This section records a search for the strain along [110] under uniaxial stress that brings the minimum direct gap of BaSr2Sn3O9 (P4/mmm) to 1.74 eV, with a tolerance of 0.01 eV. All runs use optB88-vdW in CP2K. The geometries were taken from an earlier relaxation with r2SCAN. Calculations are available only at the following settings: 0, +0.8, +1.6 and +2.4 %.

At 0 %, the first run yields 1.82 eV. The search proceeds to +0.8 % and obtains 1.74 eV. This follows from the first run, made at the edge of the range, having returned too high a value, which left only one side to explore. As this falls within the tolerance, the search is complete.